Which of the crystals of space group C222 has the wanted density?

Using r2SCAN in the unnamed code, we search 13 crystals of space group C222 for one with a density of 8.9 g/cm³, allowing a deviation of 0.2 g/cm³. Candidates are calculated one at a time.

The table below lists the mean atomic mass of each candidate, which is already known.

| candidate | mean atomic mass (u) |
|---|---|
| ZrSi2O6 | 27 |
| TiTa2Si6 | 64 |
| TiSi2O6 | 22 |
| WMo2Si6 | 60 |
| W2MoSi6 | 70 |
| Sn2Te6C | 113 |
| Ti3TaSi8 | 46 |
| Sn9Pb3O16 | 69 |
| HfSi2O6 | 37 |
| Ti2MoSi4Ge2 | 50 |
| Mg4Cd5HgTe10 | 107 |
| Zr2Ni2IrRuSi4 | 71 |
| HfSn3O8 | 55 |

In earlier results for crystals of space group C222, the mean atomic mass and the density mostly rise together, so a higher mean atomic mass points to a higher density. This guides the choice.

We begin with HfSn3O8. Its density comes out as 6.7 g/cm³. Too low. The next choice is W2MoSi6, with a higher mean atomic mass of 70 u, and it yields 8.8 g/cm³. The result for W2MoSi6 is 8.8 g/cm³, which meets the target. This ends the search.